We search 15 crystals of three elements for a crystal whose elastic constant C11 is 273.0 GPa to within 10.0 GPa. Each candidate is calculated separately with SevenNet-0, using SevenNet.

The volume per atom of each candidate is known from earlier calculations and is listed in the table below.

| candidate | structure | volume per atom (Å³) |
|---|---|---|
| Os2As2O7 | Fd-3m | 11.8 |
| Ni3PtSi2 | P-3m1 | 11.9 |
| TaCo6Mo | P4/mmm | 11.9 |
| Eu2SeO | R-3m | 22.3 |
| ScGaN2 | R-3m | 10.6 |
| HfSiO4 | I4_1/amd | 11.0 |
| ZrHfGe2 | P4/mmm | 20.5 |
| TiCo6Mo | P4/mmm | 11.6 |
| Al4Ni3Ru | P4/mmm | 12.5 |
| Ga2AsP | R3m | 22.2 |
| LiTaO3 | R-3c | 11.0 |
| Sc2InN3 | P-3m1 | 11.9 |
| TiSi3C4 | P3m1 | 11.0 |
| KLaO2 | P6_3/mmc | 22.3 |
| In2TeN | R-3m | 21.4 |

For crystals of three elements, earlier results suggest that the elastic constant C11 is mostly lower where the volume per atom is larger. We use this as a guide. The first candidate is ZrHfGe2, and its elastic constant C11 comes out as 147.0 GPa. The result is too low. Going to a smaller volume per atom leads us to Al4Ni3Ru (volume per atom 12.5 Å³), with a result of 202.0 GPa. This is too low, so we move to a crystal with a smaller volume per atom: ScGaN2, with 10.6 Å³. It gives 354.5 GPa. A linear estimate from the last two results places the target near a volume per atom of 11.6 Å³. The nearest remaining candidate is TiCo6Mo (11.6 Å³), which yields 298.1 GPa. The value is too high. Ni3PtSi2, whose volume per atom is larger at 11.9 Å³, comes next and gives 274.4 GPa. The result is within the tolerance, so this is the crystal we were looking for.